Selection of a crystal by electron affinity from single layers that contain selenium

We sought, among 14 single layers that contain selenium, a crystal with an electron affinity of 3.3 eV to within 0.1 eV. Candidates were calculated one after another with PBEsol using VASP 6.6.1. These calculations were performed on structures relaxed earlier with PBE.

As a starting point, the table below lists the band gap of each candidate as obtained in earlier calculations.

| candidate | band gap (eV) |
|---|---|
| BiSb5Te3Se6 | 0.7 |
| SiSe2 | 2.6 |
| Bi2TeSe2 | 1.0 |
| Sc2Te2Se | 0.7 |
| Bi4Sb2Te3Se6 | 0.8 |
| Ga2In4Se3S3 | 1.4 |
| HfSn2SeS5 | 0.5 |
| As4Se5S | 1.8 |
| As2SeS2 | 1.9 |
| ZrPtSe4 | 0.8 |
| Ge4SeS3 | 1.4 |
| Sn2Se3S | 0.8 |
| GeSe | 1.1 |
| Ge2SeS | 1.2 |

Among single layers that contain selenium, a larger band gap has mostly been found together with a smaller electron affinity in earlier results, and the selection of candidates was guided accordingly. The search started with Bi4Sb2Te3Se6, whose electron affinity comes out as 4.9 eV. As the result exceeds the target, we turned to a crystal with a larger band gap, namely As2SeS2 (1.9 eV), which yields 3.8 eV. A straight line through the two most recent results meets the target at a band gap near 2.4 eV. The nearest remaining candidate, SiSe2 with 2.6 eV, gives 3.3 eV. This crystal thus satisfies the target of 3.3 eV within the tolerance and is the one sought.